The aim is to find which of 13 crystals of space group Pm has a formation energy of -0.919 eV/atom to within 0.040 eV/atom. Candidates are taken one at a time and calculated with r2SCAN in VASP.

Each candidate's mean atomic mass is already available and is shown in the table.

```
candidate,mean atomic mass (u)
AlGa3PN3,38.64
MgZn5TeSe3S2,64.99
AlIn5SbAs5,91.45
Cu2Ag10Sn3Sb,105.23
ZrHf3Si2C2,88.36
Cu2Ir2W3Mo,144.88
AlGa2BN4,29.16
Ga2SbP,73.05
Ta3WSi2Ge2,116.01
Hf2NiPtSi4,90.39
Si6Ge3Sn7,76.09
Zr3WSi2Ge2,82.37
Al5In3Sb3As2P3,67.96
```

Earlier results for crystals of space group Pm show that those with a higher mean atomic mass mostly also have a higher formation energy. We used this to guide the choice of candidates.

Our first candidate, AlIn5SbAs5, gives a formation energy of -0.384 eV/atom. To bring the value down, we take AlGa3PN3, which has a lower mean atomic mass (38.64 u). This gives -0.597 eV/atom. Since the value is too high, the next choice is AlGa2BN4, with a lower mean atomic mass of 29.16 u. Its result is -0.895 eV/atom. The result for AlGa2BN4 is -0.895 eV/atom, close enough to -0.919 eV/atom. That ends the search after three runs.